## Finding the strain along [1-100] under uniaxial stress that gives Ti3Co3SiGe2 (P-6) a chosen mean nearest-neighbour distance

For Ti3Co3SiGe2 (P-6), we look for the strain along [1-100] under uniaxial stress that gives a mean nearest-neighbour distance of 2.411 Å, to within 0.001 Å. Each run is an r2SCAN calculation in VASP 6.6.1. We can carry out runs at 0, +1.2, +2.4 and +3.6 % and at no other settings.

We begin at 0 % and obtain 2.405 Å.

So far the value is too low. Physics gives a clear hint here: stretching a crystal usually moves its atoms apart. Following that hint, we move to +2.4 % and obtain 2.411 Å. This is within the tolerance, and the search ends here after two runs.